Exercise: the biaxial strain in the (001) plane that gives TiSi (Cmmm) a chosen Fermi velocity

Problem: for TiSi (Cmmm), which biaxial strain in the (001) plane brings the Fermi velocity to 3.94 ×10⁵ m/s within 0.01 ×10⁵ m/s? Each trial is a PBE calculation in CP2K 2026.2. Runs are possible only at 0, +0.75, +1.5 and +2.25 %.

Run 1, at 0 %, gives 4.23 ×10⁵ m/s. Too high already at the end setting: this leaves only the settings on one side. Trying +1.5 % next gives 4.06 ×10⁵ m/s. A straight line through the last two runs reaches the target at about +2.56 %. The nearest available setting is +2.25 %, which gives 3.94 ×10⁵ m/s. The result meets the target 3.94 ×10⁵ m/s within the tolerance, so no further run is needed.